For TaCu3Te2S2 (Cmm2), the share of Cu replaced by Ag is varied until the lattice parameter c is within 0.0100 Å of 5.7924 Å. All runs use PET-OMat-S in UPET. No runs are provided outside the set 0, 33.3, 66.7 and 100 %.

The first run, at 33.3 %, gives 5.7729 Å. Too low. To find the direction, the next run is made at 100 %, giving 6.2515 Å. Between 33.3 % and 100 % lies the target. The intermediate setting 66.7 % gives 5.8229 Å. No setting reaches the target. 33.3 % and 66.7 % are neighbouring settings whose results bracket 5.7924 Å, but neither lies within the tolerance. The closest is 33.3 %, with 5.7729 Å. Linear interpolation between the two results reaches 5.7924 Å at about 46 %.